Target: a substitution energy of 3.849 eV, within 0.200 eV. Candidates: 12 strontium-doped crystals. Method: r2SCAN in the unnamed plane-wave code, one candidate at a time.

Earlier calculations provide the change in volume per atom for all candidates, as listed here.

| candidate | crystal structure | defect | change in volume (%) |
|---|---|---|---|
| ScCu2N2Cl | P-6m2 | Sr-doped, cell of 24 atoms | 3.905 |
| K2PdCl4 | P4/mmm | Sr-doped, cell of 28 atoms | -2.299 |
| Y2Si2O7 | C2/m | Sr-doped, cell of 33 atoms | 2.425 |
| BaPtSi3 | I4mm | Sr-doped, cell of 25 atoms | -1.236 |
| KHg2 | Imma | Sr-doped, cell of 24 atoms | -2.068 |
| RbIn2Au4 | I4/mcm | Sr-doped, cell of 28 atoms | -0.987 |
| AcBa3 | P6_3/mmc | Sr-doped, cell of 24 atoms | -0.581 |
| BaPd2As2 | I4/mmm | Sr-doped, cell of 25 atoms | -1.412 |
| BaTiO3 | P4mm | Sr-doped, cell of 40 atoms | -1.051 |
| ThCu2Si2 | I4/mmm | Sr-doped, cell of 25 atoms | 0.648 |
| Ba2ZrO4 | I4/mmm | Sr-doped, cell of 35 atoms | -0.875 |
| Y3Sc4N7 | R3m | Sr-doped, cell of 42 atoms | 1.022 |

In earlier results for strontium-doped crystals, the change in volume per atom and the substitution energy mostly rise together. A larger change in volume per atom points to a higher substitution energy. This guides the search.

First we calculate Sr-doped K2PdCl4. The substitution energy is -1.933 eV. This is too low. So a crystal with a larger change in volume per atom is next: Sr-doped Y2Si2O7, with 2.425 %. It gives 4.551 eV. Above the target, so we move to a smaller change in volume per atom. Sr-doped Y3Sc4N7 has 1.022 % and gives 3.981 eV. Done. Sr-doped Y3Sc4N7 gives 3.981 eV, which meets the target. Total: three runs.